This search goes through 11 crystals that contain tin, calculating one band gap at a time with LAK in VASP, until one comes within 0.070 eV of 1.660 eV. For the structure relaxation, PBE was used, which is not the method behind the values shown here.

Here are the candidates with their mean atomic mass, which is known in advance.

| candidate | mean atomic mass (u) |
|---|---|
| TaFeSn2O6 (P4/mmm) | 57.02 |
| Si5Sn2Pb (Pm) | 73.13 |
| YMgAuSn (F-43m) | 107.22 |
| Pd5SnBi (R3m) | 122.83 |
| Si2Sn (antifluorite) | 58.29 |
| MgSn2O3 (P2_1/m) | 51.62 |
| Si3Sn2C5 (P3m1) | 38.17 |
| Sn2Sb2O7 (Fd-3m) | 53.90 |
| BaLi2SnSe4 (P-42c) | 73.23 |
| Ni2RuSn (Heusler) | 84.29 |
| MgZn3SnO6 (R3m) | 39.56 |

The choice of candidate is guided by earlier results for crystals that contain tin, in which a higher mean atomic mass mostly came with a smaller band gap.

A first calculation for BaLi2SnSe4 gives 1.311 eV. The value lies below the target. We therefore choose a crystal with a lower mean atomic mass, namely Si2Sn (58.29 u), which gives 0.000 eV. Against the rule of thumb, Si2Sn took us further from the target. The mean atomic mass is clearly not the only factor, so the search continues. Since the result is below the target, we look for a lower mean atomic mass. Si3Sn2C5, at 38.17 u, gives 1.675 eV. This crystal is the one we were looking for, so the search ends after three runs.